### Finding a target density within crystals that contain gallium

The task is to find, among 12 crystals that contain gallium, a crystal whose density is 4.438 g/cm³, within 0.200 g/cm³. Each candidate is calculated in turn with PBEsol as implemented in GPAW 26.7.0. The mean atomic mass of each candidate is already known and is listed below.

| candidate | structure | mean atomic mass (u) |
|---|---|---|
| Ti3Ga | P6_3/mmc | 53.3 |
| AlGaS3 | C2/m | 38.6 |
| CaGa2 | P6/mmm | 59.8 |
| GaB2Sb2As | Imm2 | 68.3 |
| GaNi2Sb | Pmn2_1 | 77.2 |
| Ga3Te2S | P-3m1 | 82.7 |
| Ga4Sb3P | Pmm2 | 84.4 |
| GaHgRe2 | P4/mmm | 160.7 |
| Li4Ga4SiGe3 | P-43m | 46.1 |
| K3GaF6 | Fm-3m | 30.1 |
| AlGaS3 | Cm | 38.6 |
| AlGa2In4As7 | C2 | 82.2 |

In crystals that contain gallium, as earlier results show, those with a higher mean atomic mass mostly also have a higher density. The search is directed accordingly.

Starting with GaB2Sb2As, we obtain a density of 5.880 g/cm³.

Because this is too high, the search moves to Ti3Ga, a crystal with a lower mean atomic mass of 53.3 u. Its result is 5.620 g/cm³.

With the result above the target, we continue with Li4Ga4SiGe3, whose mean atomic mass is lower at 46.1 u. It gives 4.373 g/cm³.

No further crystals need to be examined, since this one meets the target within the tolerance.